### Biaxial strain in the (001) plane needed for Cu2Pt (C2/m) to reach a target density

Calculations with PET-MAD-S 1.6 in UPET were run to find the biaxial strain in the (001) plane that brought the density of Cu2Pt (C2/m) to 13.62 g/cm³ within 0.03 g/cm³. Runs were restricted to 0, +1, +2 and +3 %.

Run one was done at +2 % and gave 13.43 g/cm³.

The last result was too low. The next setting, 0 %, was chosen on the side indicated by the fact that stretching a crystal usually lowers its density. It gave 13.77 g/cm³.

The last two runs, joined by a straight line, indicated about +0.9 %. At +1 %, the closest available, the result was 13.60 g/cm³.

This was within the tolerance, and the search ended after three runs.